Which of these 11 crystals that contain arsenic has an effective electron mass of 0.33 mₑ, within 0.03 mₑ? I calculated the effective electron mass with r2SCAN in the unnamed code, one candidate at a time. The table below gives the minimum direct gap of each candidate, taken from earlier calculations.

| candidate | minimum direct gap (eV) |
|---|---|
| B5SbAs3P (R3m) | 1.720 |
| K4CdAsP (R3m) | 1.151 |
| Al5Sb4As (R3m) | 0.830 |
| In3AsP2 (Imm2) | 0.679 |
| Y4AlGaAs6 (P3m1) | 0.787 |
| RbAsF6 (R-3) | 6.646 |
| MgSiAs2 (I-42d) | 1.526 |
| Ga3AsP2O12 (C2) | 4.747 |
| Zr2SbAs3S12 (Pm) | 1.361 |
| Ga3SbAsP (Imm2) | 0.683 |
| MgSnAsP (I2_12_12_1) | 1.369 |

Earlier results for crystals that contain arsenic show that those with a larger minimum direct gap mostly have a larger effective electron mass. I used this to guide the choice.

The first candidate is In3AsP2, and its effective electron mass comes out as 0.05 mₑ.

Below the target, so I went to a larger minimum direct gap. B5SbAs3P (1.720 eV) gives 0.31 mₑ.

This crystal is the match, and the search is finished after two runs.